### Finding the thickness of a film with (110) faces that gives FePt (P4/mmm) the wanted mean nearest-neighbour distance

Let's find which thickness of a film with (110) faces brings the mean nearest-neighbour distance of FePt (P4/mmm) to 2.590 Å, within 0.001 Å. The calculations use EAM in LAMMPS. Runs exist for 5.7, 7.6, 9.5 and 11.4 Å. Those are the only settings we can pick from.

Starting at 7.6 Å, the result is 2.577 Å.

That's under the target, and a single run doesn't show the direction. So we try 9.5 Å, and that gives 2.586 Å.

Right direction, not far enough. So we continue to 11.4 Å and get 2.590 Å.

This is close enough to the target of 2.590 Å, and we can stop.